Find the pressure for which the minimum direct gap of RbBr (rock salt) equals 4.923 eV, within 0.030 eV. The calculations use PW91 and run in FLEUR MaX-R8.1. Before these calculations, the structures had been relaxed with PBEsol. A calculation is possible at 0, 1.5, 3 and 4.5 GPa, but at no other setting.

The first setting is 0 GPa. The value there is 4.384 eV. The first run used a setting at one end of the range, and its value is too low. Only settings on one side remain. The next run uses 3 GPa. It gives 4.775 eV. A straight line through the last two runs reaches the target at about 4.1 GPa. The nearest setting available is 4.5 GPa. It gives 4.919 eV. The target of 4.923 eV is reached within the tolerance. The search ends after three runs.